Tuning the volume per atom of Zr2HfO6 (P-3m1) by pressure

For Zr2HfO6 (P-3m1), the pressure is sought at which the volume per atom equals 10.82 Å³ within a tolerance of 0.02 Å³. The volume per atom is calculated with MACE-MPA-0 using MACE 0.3.16. Calculations are available only at 0, 2.5, 5, 7.5 and 10 GPa.

The search begins at 0 GPa, where the result is 11.25 Å³.
So far the result is too high. It is known that pressure lowers the volume per atom. The search therefore moves to 5 GPa, and the result there is 11.03 Å³.
A linear estimate from the last two runs places the target at about 9.8 GPa. The run is made at 10 GPa, the nearest available setting, and gives 10.83 Å³.
The result meets the target of 10.82 Å³ within the tolerance, so the search stops after three runs.